## Volume per atom of GaPt6Pb (P4/mmm) as a function of biaxial strain in the (100) plane

Below, the biaxial strain in the (100) plane is varied for GaPt6Pb (P4/mmm) until its volume per atom lies within 0.01 Å³ of 16.77 Å³. The calculations were done in SIESTA 5.4.2 with PBE. Keep in mind that runs exist for 0, +0.5, +1 and +1.5 % only.

At +0.5 %, the first run gives 16.71 Å³. The value so far is too low. Since stretching a crystal usually gives it more volume, the next run moves to +1.5 %, which gives 16.81 Å³.

A straight line through the two latest points meets the target at roughly +1.10 %, so the next run is at the nearest available setting, +1 %. It yields 16.75 Å³. The search ends without a match. Between +1 % and +1.5 % the result crosses 16.77 Å³, yet both miss the tolerance. +1 % comes closest, giving 16.75 Å³. By linear interpolation, the target would be reached near +1.17 %.

All runs mentioned above appear in the table below, listed in the order in which they were made.

| strain (%) | volume per atom (Å³) |
|---|---|
| 0.5 | 16.71 |
| 1.5 | 16.81 |
| 1 | 16.75 |